Among 11 crystals of three elements, one with a mean nearest-neighbour distance of 2.12 Å within 0.03 Å is searched for. Each candidate is calculated in turn with LDA using SIESTA 5.4.2. For each candidate, the known mean atomic mass is given in the following table.

```
candidate	structure	mean atomic mass (u)
Sc2AlN3	C2/m	26
AgBiSe2	R-3m	119
GaCuTe2	I-42d	97
PdIrGe2	P2_1	111
InAlSb2	P-4m2	96
Al2PN	R3m	25
Cs3AuGe4	Pmmn	111
TiNbSi4	F222	42
MnSnH3	Cmcm	35
GaB3As4	R3m	50
TaAlS4	P-6m2	56
```

Among crystals of three elements, a higher mean atomic mass has mostly been found together with a larger mean nearest-neighbour distance in earlier calculations, and the search is guided accordingly.

The search starts with InAlSb2, for which 2.70 Å is obtained. Too high. A lower mean atomic mass is chosen next, that of MnSnH3 (35 u), which yields 1.75 Å. A straight line through the last two points meets the target at a mean atomic mass of about 59 u. The nearest remaining crystal is TaAlS4 (56 u), which gives 2.42 Å. A straight line through the last two results puts the target at a mean atomic mass of about 47 u. GaB3As4 comes nearest among those left (50 u) and gives 2.10 Å. This crystal is therefore the one that was sought, and the search ends.